We vary the share of Th replaced by Sc for ThAs (rock salt). The goal is a density of 8.4 g/cm³, within 0.2 g/cm³. The calculations use PET-MAD-S 1.6 in UPET. Settings in between cannot be run. The allowed settings are 0, 25, 50, 75 and 100 %.

At 0 %, the first run gives 9.4 g/cm³.

The first run was made at an extreme setting. Its result was too high. That leaves only the settings on one side. The next choice is 25 %, which gives 8.3 g/cm³. This result matches 8.4 g/cm³ within the tolerance. So the search is complete.